## Setting the mean nearest-neighbour distance of AlGaAsN (P3m1) by variation of strain along [0001] under uniaxial stress

Calculations (PBE, VASP) are used to find at which strain along [0001] under uniaxial stress the mean nearest-neighbour distance of AlGaAsN (P3m1) equals 2.100 Å, to within 0.001 Å. No settings other than -1.5, -0.75, 0, +0.75 and +1.5 % can be run.

At 0 %, 2.108 Å is obtained. Because stretching a crystal usually moves its atoms apart, and the value obtained so far is too high, the search was moved to -0.75 %. This run gave 2.104 Å. The last two runs, joined by a straight line, put the target near -1.50 %. At -1.5 %, the nearest available setting, 2.100 Å is obtained. This is within the tolerance, and the search ends.